# Finding the biaxial strain in the (0001) plane that gives VCu3SeS3 (R3m) a chosen density

The aim is to find the biaxial strain in the (0001) plane at which the density of VCu3SeS3 (R3m) reaches 4.180 g/cm³, within 0.005 g/cm³. Calculations with r2SCAN in GPAW 26.7.0 answer this. Only the settings 0, +0.75, +1.5 and +2.25 % are accessible in the calculations.

At 0 %, the result is 4.288 g/cm³. The last result was too high. The correction follows from the fact that stretching a crystal usually lowers its density. The next run was made at +0.75 %. This gave 4.251 g/cm³. A linear estimate from the last two results points to about +2.19 %. The run at +2.25 %, the closest available setting, gives 4.180 g/cm³. This value is within the tolerance. The search ends after three runs.

The table that follows records each run in the sequence in which it was performed.

| strain (%) | density (g/cm³) |
|---|---|
| 0 | 4.288 |
| 0.75 | 4.251 |
| 2.25 | 4.180 |